### FeCoNi2 (R-3m): setting the maximum atomic spin moment by varying the biaxial strain in the (0001) plane

At which biaxial strain in the (0001) plane does the maximum atomic spin moment of FeCoNi2 (R-3m) come to 2.363 μB, within 0.005 μB? This was determined from PBEsol calculations in SIESTA. The available settings are limited to -1.5, -1, -0.5 and 0 %.

A first calculation was made at −0.5 %, giving 2.435 μB.

Too high a value is obtained. To find the direction, a further run was made at −1 %, with a result of 2.397 μB.

A straight line through the last two runs reaches the target at about −1.45 %. The nearest available setting is −1.5 %, which gives 2.360 μB.

This falls within the tolerance, so the search is complete after three runs.